Target: a band gap of 0.35 eV, within 0.04 eV. Candidates: 10 crystals that contain tellurium. Each is calculated with LDA in GPAW 26.7.0, one at a time. The mean atomic mass of each candidate is already known. It is listed below.

| candidate | structure | mean atomic mass (u) |
|---|---|---|
| CdPb2Te3 | P-3m1 | 151.6 |
| In2TeN | Ama2 | 92.8 |
| SnPbTeSe | P4/mmm | 133.1 |
| Zn3Te2Se | P3m1 | 88.4 |
| SnPbTeSe | P3m1 | 133.1 |
| In4TeSe2S | Fmm2 | 97.1 |
| Cs4WTeO6 | P3 | 78.3 |
| Al3Ga5Te8 | P3m1 | 90.6 |
| LiGa2CuTe4 | I-4 | 90.0 |
| InTlTe2 | I4/mcm | 143.6 |

Earlier results for crystals that contain tellurium show that those with a higher mean atomic mass mostly have a smaller band gap. This guides the choice.

The search begins with In4TeSe2S. The calculated band gap is 0.00 eV. This is too low. A crystal with a lower mean atomic mass is next: Cs4WTeO6, with 78.3 u. It gives 2.11 eV. Linear estimate: a mean atomic mass of about 94.0 u. Nearest candidate left: In2TeN, with 92.8 u. Result: 0.34 eV. This is the crystal sought. The search ends after three runs.